## Finding a match in electron affinity among single layers

Here's a search through 10 single layers for an electron affinity of 4.5 eV (tolerance 0.1 eV). Each electron affinity is an AM05 calculation in Quantum ESPRESSO, done one candidate at a time. The structures themselves come from an earlier relaxation with PBEsol, not with the method used here.

For each candidate, the band gap is already available from earlier calculations:

```json
[
  {"candidate": "BiSb3Se6", "band gap (eV)": 0.566},
  {"candidate": "Sc2Sb2Te3S3", "band gap (eV)": 0.842},
  {"candidate": "BiSb3Te6", "band gap (eV)": 0.765},
  {"candidate": "ZrSe2", "band gap (eV)": 0.360},
  {"candidate": "PtSnSe4", "band gap (eV)": 0.824},
  {"candidate": "BiSb3S6", "band gap (eV)": 0.699},
  {"candidate": "HfS2", "band gap (eV)": 1.190},
  {"candidate": "SnSe2", "band gap (eV)": 0.775},
  {"candidate": "HfSnS4", "band gap (eV)": 0.284},
  {"candidate": "Zr3Cl4F2", "band gap (eV)": 1.116}
]
```

Earlier results for single layers show that a larger band gap mostly goes with a smaller electron affinity, so that's a useful guide for picking the next candidate.

The first candidate is SnSe2, and its electron affinity comes out at 5.2 eV. That's above the target. Next is Zr3Cl4F2, whose band gap is larger at 1.116 eV, and it gives 2.9 eV. A straight line through the last two results puts the target at a band gap of about 0.879 eV. Of the candidates left, Sc2Sb2Te3S3 is closest (0.842 eV), and it gives 4.2 eV. Too low means going to a smaller band gap. For PtSnSe4 (band gap 0.824 eV) the result is 4.5 eV. This one meets the target of 4.5 eV, so the search ends here after four runs.